# Finding the thickness of a film with (110) faces for a target minimum direct gap in SnS2 (I-42d)

For SnS2 (I-42d), the minimum direct gap depends on the thickness of a film with (110) faces. This search finds the thickness of a film with (110) faces that gives a minimum direct gap of 1.92 eV, within 0.01 eV. The calculations are done with r2SCAN in VASP. Only the settings 7.8, 9.7, 11.7 and 13.6 Å are available for runs.

The starting setting is 9.7 Å. The calculated value there is 1.98 eV.

This value is too high. A single run does not show which direction lowers it. A second run is therefore made at 13.6 Å. It gives 1.92 eV.

The target of 1.92 eV is reached within the tolerance. The search stops after two runs.